# Finding the share of K replaced by Cs that gives KLaS2 (R-3m) the wanted lattice parameter a

The aim was to find the share of K replaced by Cs at which KLaS2 (R-3m) has a lattice parameter a of 4.2405 Å, to within 0.0020 Å, using PBEsol calculations in VASP. The available runs are restricted to 0, 33.3, 66.7 and 100 %, and intermediate settings were not computed.

At 66.7 %, the starting point, the result is 4.2769 Å. As the result is too high and the direction is not yet known, a second run at 100 % followed, giving 4.2844 Å.

Moving the wrong way, the result called for a run on the other side, at 33.3 %, which yields 4.2641 Å. That step went the right way but not far enough, so we moved further to 0 %, which gives 4.2417 Å. The target, 4.2405 Å, is thus reached within the tolerance after four runs, and the search ends.

All of these runs are collected in the following table in the order in which they were carried out.

```
share replaced (%),a (Å)
66.7,4.2769
100,4.2844
33.3,4.2641
0,4.2417
```